This part of the data set records a search for the biaxial strain in the (10-10) plane that brings the static permittivity of La2O3 (P-3m1) to 27.2, to within 0.2, using calculations with PBEsol in VASP 6.6.1. Because runs are possible only at -0.75, 0, +0.75 and +1.5 %, any setting outside this list lies beyond what the data set can address.

The first run, at 0 %, gives 26.2. Because the value falls short of the target and the right direction cannot be told from a single run, a second run is placed at +0.75 %, with the result 26.9. The last step went in the right direction but not far enough, so the next run is made further on, at +1.5 %, and gives 27.7. Although the target of 27.2 lies between the results of +0.75 % and +1.5 %, which are neighbours among the available settings, neither result is within the tolerance, so no setting was found. Of the two, +0.75 % is closer, at 26.9, and a straight line through both results reaches the target near +1.03 %.